## Tuning the volume per atom of PdAs2O6 (P-31m) by biaxial strain in the (10-10) plane

Calculations with r2SCAN in VASP were used to determine at which biaxial strain in the (10-10) plane the volume per atom of PdAs2O6 (P-31m) came to 10.486 Å³, within 0.010 Å³. Runs could be performed only at -1, -0.5, 0, +0.5 and +1 %.

At 0 %, the first run gave 10.549 Å³.

Because stretching a crystal usually gives it more volume, and the value obtained so far was too high, the appropriate next setting was −0.5 %. It gave 10.487 Å³. The result lay within the tolerance of the target, so the search for 10.486 Å³ was complete after two runs.